To find the strain along [001] under uniaxial stress for which the band gap of SiC (zinc blende) is 2.146 eV (within 0.020 eV), I ran a series of G0W0@LDA calculations in ABINIT. Prior to these calculations, the crystal structures were relaxed with PBEsol. Only -3, -2, -1 and 0 % can be used as settings.

A first run at 0 % results in 2.273 eV. First run: an extreme setting, and the value is too high. There is nothing further out in that direction, so the search moves the other way. −2 % gives 1.989 eV. Drawing a straight line through the two most recent results puts the target at roughly −0.9 %. The nearest setting I can use is −1 %. It gives 2.135 eV. The value is within the tolerance, so the search was complete after three runs.

All runs discussed above are listed in the table that follows, from first to last.

```
strain (%)  band gap (eV)
0                   2.273
−2                  1.989
−1                  2.135
```